The question addressed here was at which pressure the volume per atom of PtS2 (CdI2 type) would equal 15.11 Å³ to within 0.20 Å³. It was answered with PBE+D3(BJ) calculations in the unnamed plane-wave code. The grid of settings comprised -2, -1, 0, 3, 7, 15, 30 and 75 GPa only.

A first calculation was made at 30 GPa and gave 13.63 Å³. Because pressure lowers the volume per atom, and the result up to that point was too low, 3 GPa was chosen next. It gave 16.35 Å³. According to a linear estimate based on the last two runs, the target lay at about 15.3 GPa. The next run was therefore made at 15 GPa, giving 14.73 Å³. The target was bracketed by 3 GPa and 15 GPa, and a run at 7 GPa in between gave 15.66 Å³. The settings 7 GPa and 15 GPa are neighbours, and the target of 15.11 Å³ lay between their results. Neither result fell within the tolerance, so the search ended without a match. The closest was 15 GPa at 14.73 Å³. A linear estimate between the two put the target near 11.7 GPa.